**Locating the biaxial strain in the (10-10) plane that yields a desired mean nearest-neighbour distance for LiTaO3 (R3c)**

Using UPET with PET-MAD-S 1.6, we search for the biaxial strain in the (10-10) plane that brings the mean nearest-neighbour distance of LiTaO3 (R3c) to 1.9342 Å within 0.0004 Å. Calculations are available only at -1.6, -0.8, 0, +0.8 and +1.6 %.

The search begins at 0 %, with a result of 1.9330 Å. +1.6 % is chosen next because the value is too low and stretching a crystal usually moves its atoms apart. This run gives 1.9355 Å. The last two results, joined by a straight line, meet the target at roughly +0.77 %. At +0.8 %, the nearest setting, the calculation yields 1.9344 Å. The search is complete after three runs, since this value matches the target within the tolerance.